# Looking through films with (11-20) faces to match a required electron affinity

The question was which of 13 films with (11-20) faces would reach an electron affinity of 4.413 eV, to within 0.070 eV. To answer it, the electron affinity was calculated for one candidate after another with r2SCAN+D4, using VASP 6.6.1. The atomic positions and cell shapes came from an earlier relaxation with PBEsol.

Earlier calculations had given the band gap for each candidate, as shown in the following table.

| candidate | crystal structure | film | band gap (eV) |
|---|---|---|---|
| CaLi4MgSi2(11-20) | R3m | 9.0 Å | 0.4 |
| MgHg2SeS2(11-20) | P3m1 | 8.4 Å | 1.6 |
| Al3InN4(11-20) | P3m1 | 8.0 Å | 1.8 |
| CdO(11-20) | wurtzite | 7.3 Å | 1.0 |
| B10As2P3N5(11-20) | – | 7 Å, As at the surface | 0.6 |
| Al4C3(11-20) | R-3m | 8.3 Å | 1.2 |
| B2PN(11-20) | – | 7 Å, P at the surface | 0.4 |
| GaInN2(11-20) | P3m1 | 10.1 Å | 1.0 |
| CaIn2P2(11-20) | P6_3/mmc | 8.0 Å | 0.5 |
| BeO(11-20) | wurtzite | 10.8 Å | 6.9 |
| CdTe(11-20) | wurtzite | 9.2 Å | 2.2 |
| LiGaO2(11-20) | R-3m | 8.7 Å | 3.2 |
| NaBiSeS(11-20) | R3m | 8.2 Å | 2.0 |

For films with (11-20) faces, earlier results had shown that a larger band gap mostly went with a smaller electron affinity. The next candidate was chosen with this in mind. I started with B2PN(11-20), which gave 4.710 eV. Since the result was above the target, I moved to a larger band gap and took CdO(11-20) (1.0 eV). This gave 5.119 eV. Against the rule of thumb, CdO(11-20) took the result further from the target. The band gap was clearly not the only thing that counted, and the search went on. Because the result was too high, the search turned to a larger band gap. CdTe(11-20), with a band gap of 2.2 eV, gave 3.477 eV. A linear estimate based on the last two results gave a band gap of about 1.5 eV. The closest remaining candidate, MgHg2SeS2(11-20) at 1.6 eV, gave 4.396 eV. This matched the target of 4.413 eV, and the search was stopped.